## Finding the thickness of a film with (110) faces that gave ZnO (zinc blende) a set minimum direct gap

Aim of this series: the thickness of a film with (110) faces giving ZnO (zinc blende) a minimum direct gap of 1.204 eV within 0.020 eV, found from runs with PBEsol in GPAW. We could run the calculations at 4.8, 6.5, 8.1 and 9.7 Å, and at no other settings.

First run at 6.5 Å: 1.337 eV. Since the value was too high and one run gave no direction, the next run was placed at 8.1 Å. Result: 1.214 eV. That met the target within the tolerance. The search was closed after two runs.